KZn4AsO3 (P-6m2): setting the band gap by share of Zn replaced by Mg

The question is which share of Zn replaced by Mg brings the band gap of KZn4AsO3 (P-6m2) to 1.29 eV, within 0.06 eV. Calculations with PBE in VASP 6.6.1 answer it. Runs are possible only at 0, 25, 50, 75 and 100 %.

First setting: 75 %. Result: 0.85 eV. This undershoots the target. A second setting, 50 %, tests the direction. The result is 0.47 eV. That step led away from the target. A run on the other side, at 100 %, gives 1.26 eV. This meets the target of 1.29 eV within the tolerance. The search stops after three runs.